The target is a mean nearest-neighbour distance of 2.304 Å for MgZn4S5 (R3m). A deviation of up to 0.002 Å is acceptable. We change the biaxial strain in the (0001) plane and calculate with PBEsol in VASP 6.6.1. Keep in mind that only a few settings are available. They are -3, -1.5, 0, +1.5 and +3 %.

At +3 %, the first calculation yields 2.344 Å. The current value is too high. Here the physics helps, since stretching a crystal usually moves its atoms apart. The next setting is therefore +1.5 %. It gives 2.337 Å. We moved in the right direction, but not far enough. The next run is further on, at 0 %. It gives 2.329 Å. Let us use a straight line through the last two results. It suggests about -4.7 %. The closest setting we can run is -3 %. The result there is 2.305 Å. This is within the tolerance. So the search stops here.